### Finding the pressure at which FeCoPt (Imm2) reaches the wanted mean nearest-neighbour distance

We want to know at which pressure the mean nearest-neighbour distance of FeCoPt (Imm2) comes to 2.5030 Å, give or take 0.0008 Å. The calculations were done with PET-OMat-S in UPET. I should say that runs are possible at 0, 2, 4 and 6 GPa and at nothing in between.

At 0 GPa, the first calculation gave 2.5198 Å. The value so far is too high. Since pressure usually brings the atoms closer together, the next setting belongs on the side that corrects this, so I tried 2 GPa, which gives 2.5118 Å. Going by a straight line through the last two points, the target should be reached near 4.2 GPa. The nearest available setting, 4 GPa, gave 2.5061 Å. A linear estimate from the last two runs gives about 5.1 GPa. The next run was therefore at 6 GPa, the nearest available setting, with a result of 2.5032 Å. That meets the target within the tolerance, so there was no need to go further. In all, the search used four runs.